# Setting the mean nearest-neighbour distance of Al2GaAsP2 (P3m1): a search over biaxial strain in the (0001) plane

Target: a mean nearest-neighbour distance of 2.370 Å for Al2GaAsP2 (P3m1), within 0.001 Å. Variable: biaxial strain in the (0001) plane. Method: PBEsol+D3(BJ) in GPAW 26.7.0. The available settings are limited to 0, +1, +2 and +3 %.

Starting at 0 %, the calculation gives 2.365 Å. Stretching a crystal usually moves its atoms apart. With the value too low, the next run uses +1 % and gives 2.370 Å. The target was 2.370 Å. This result is within tolerance, and the search stops here.